To identify which of 8 crystals that contain molybdenum has a density of states near the Fermi level of 0.33 states/eV per atom within 0.02 states/eV per atom, we calculate the candidates one at a time with PBEsol in VASP. Earlier calculations provide the mean nearest-neighbour distance for every candidate, as the following table shows.

```
candidate          mean nearest-neighbour distance (Å)
MoPbSeO3 (Amm2)                                   2.09
Hf3MoC4 (Pm-3m)                                   2.26
Re7Mo3 (P3m1)                                     2.72
Cu3Mo2 (P4/nmm)                                   2.55
Ba2NiMoS6 (Fm-3m)                                 2.52
NbMo4 (R-3m)                                      2.67
WMoC (R3m)                                        2.11
HfTi2MoN4 (Pmm2)                                  2.13
```

We rely on earlier results for crystals that contain molybdenum, in which a larger mean nearest-neighbour distance mostly accompanies a higher density of states near the Fermi level, to select among the candidates.

The first candidate, MoPbSeO3, gives 0.22 states/eV per atom.

To bring the value up, we select Hf3MoC4, whose mean nearest-neighbour distance of 2.26 Å is larger, and obtain 0.34 states/eV per atom.

The result identifies this crystal as the one sought.